Using HSE06 in PySCF, we determine the biaxial strain in the (100) plane at which SiGeN2O (Cm) attains a minimum direct gap of 6.0 eV, to within 0.1 eV. We use crystal structures that were previously relaxed with PBEsol. We compute this quantity only at -2.25, -1.5, -0.75 and 0 %.

We start at 0 % and obtain 5.5 eV.
The search starts at one end of the range, where the value turns out too low. The remaining settings all lie on one side, and the run with -0.75 % returns 5.7 eV.
This moves toward the target without reaching it. A further step to -1.5 % gives 5.8 eV.
The last step goes the right way but not far enough, so we continue to -2.25 %, which gives 6.0 eV.
This run satisfies the tolerance and completes the search.

The complete set of runs, in the order we ran them, is as follows.

| strain (%) | minimum direct gap (eV) |
|---|---|
| 0 | 5.5 |
| -0.75 | 5.7 |
| -1.5 | 5.8 |
| -2.25 | 6.0 |